Calculations with PET-MAD-S 1.6 in UPET 0.3.1, one candidate at a time, are used to find which of 13 point defects in crystals that contain germanium has a substitution energy of 0.548 eV, allowing 0.040 eV. What earlier calculations tell us about the change in volume per atom of the candidates is summarised in this table.

| candidate | crystal structure | defect | change in volume (%) |
|---|---|---|---|
| Si7Ge4Sn | Cm | Sb-doped, cell of 24 atoms | 2.1 |
| Sr3Ge2As4 | P2_1/c | P-doped, cell of 36 atoms | -0.5 |
| W2Si3Ge | P2/m | Zn-doped, cell of 24 atoms | -0.4 |
| Si3Ge2 | C2/m | As-doped, cell of 30 atoms | 0.6 |
| Si3Ge4Sn | Amm2 | Al-doped, −2% biaxial strain in the (001) plane, cell of 32 atoms | -0.7 |
| NaAlGe | P4/nmm | Sn-doped, cell of 24 atoms | 2.4 |
| SiGe2 | Pm | Ga-doped, cell of 24 atoms | 0.6 |
| Si9Ge | I-4 | As-doped, cell of 40 atoms | -0.1 |
| Ge3Sn | P3m1 | P-doped, cell of 36 atoms | -0.3 |
| GeO2 | P4_2/mnm | In-doped, cell of 24 atoms | 5.5 |
| Si3Ge2SnC2 | P3m1 | In-doped, cell of 32 atoms | 0.0 |
| ZnGeSb2 | I-42d | Te-doped, cell of 32 atoms | 0.7 |
| Ru2SiGe | P4/mmm | Al-doped, cell of 32 atoms | -0.3 |

Past results for point defects in crystals that contain germanium suggest that a larger change in volume per atom mostly comes with a higher substitution energy. The search leans on that tendency when picking candidates.

1. For Al-doped Ru2SiGe, the first crystal tried, the result is -1.590 eV.
2. Being too low, the result points towards a larger change in volume per atom, so Sn-doped NaAlGe is tried next. Its change in volume per atom is 2.4 %, and it yields 0.394 eV.
3. The result falls short, which calls for a crystal with a larger change in volume per atom. The choice falls on In-doped GeO2, at 5.5 %, and the calculation gives 2.749 eV.

After three runs, the search ends without a match. Judging by the results gathered so far and the rule that steered the search, the crystal we are looking for should have its change in volume per atom somewhere between 2.4 % and 5.5 %, yet none of the candidates still untried falls in that window. The nearest result came from Sn-doped NaAlGe, at 0.394 eV.